**Candidates among films with (110) faces with a prescribed ionisation energy**

A crystal with an ionisation energy of 5.45 eV, to within 0.20 eV, is to be found among 13 films with (110) faces. Each candidate is calculated in turn with PBEsol in GPAW 26.7.0. For each candidate, the mean nearest-neighbour distance had already been calculated. These values are collected in the table below.

| candidate | crystal structure | film | mean nearest-neighbour distance (Å) |
|---|---|---|---|
| SrTe(110) | rock salt | 7.0 Å | 3.256 |
| NaCl(110) | rock salt | 5.9 Å | 2.749 |
| NaBS2(110) | P2_1/c | 8.5 Å | 1.999 |
| CsNa2Bi(110) | Heusler | 5.7 Å | 3.276 |
| TiSnS4(110) | Imma | 7.5 Å | 2.384 |
| Al2AsP(110) | – | 8 Å, P at the surface | 2.375 |
| CsKSe(110) | half-Heusler | 11.3 Å | 3.325 |
| InBi(110) | zinc blende | 4.7 Å | 2.872 |
| TiO2(110) | C2/m | 3.6 Å | 1.817 |
| CdTe(110) | zinc blende | 13.8 Å | 2.768 |
| In2Ge2O7(110) | C2/m | 15.7 Å | 1.839 |
| ZnO(110) | rock salt | 6.0 Å | 2.003 |
| InCuSe2(110) | I-42d | 10.2 Å | 2.416 |

For films with (110) faces, earlier results indicate that the ionisation energy mostly falls as the mean nearest-neighbour distance rises. Candidates were therefore chosen on this basis.

The search begins with InCuSe2(110), which gives 5.02 eV.

A crystal with a smaller mean nearest-neighbour distance is required, as the last value is too low. Al2AsP(110), whose mean nearest-neighbour distance is 2.375 Å, yields 5.46 eV.

The target 5.45 eV is thereby met, so this crystal was taken as the one looked for.